# Searching among crystals that contain potassium for a given density

The search concerns 17 crystals that contain potassium. The aim is to find one with a density of 3.1 g/cm³ ± 0.2 g/cm³, calculating the candidates one at a time with r2SCAN in VASP. For all candidates, the mean atomic mass is known in advance. The values are as follows.

| candidate | mean atomic mass (u) |
|---|---|
| RbKMg2F6 (Fm-3m) | 28.72 |
| K2Pb3Bi (R-3m) | 151.46 |
| K2MoO4 (spinel) | 34.02 |
| K2WSnO6 (Fm-3m) | 47.67 |
| K2WBr6 (Fm-3m) | 82.38 |
| CsK2P (Heusler) | 60.52 |
| CsKNb2O6 (P4/mmm) | 45.38 |
| K6SeS2 (I4/mmm) | 41.96 |
| KPH2SeO3 (Cm) | 24.88 |
| KCdCClO3 (P-6m2) | 35.28 |
| KSrNb2O6 (P4/mmm) | 40.85 |
| K2Na2H4Se3S (Cm) | 33.10 |
| K2PbIF6 (Fm-3m) | 52.63 |
| KNbSe3 (cubic perovskite) | 73.78 |
| K3SbSe4 (R3c) | 69.37 |
| K2MgCl4 (I4/mmm) | 34.90 |
| K8SeS3 (Pm-3m) | 40.66 |

Earlier results for crystals that contain potassium show that those with a higher mean atomic mass mostly have a higher density. This guides the choice.

The search starts with K8SeS3, which gives 1.9 g/cm³. To raise the value, a candidate with a higher mean atomic mass is taken: CsK2P, at 60.52 u. The result is 3.0 g/cm³. The search is complete. This crystal is the one that was looked for.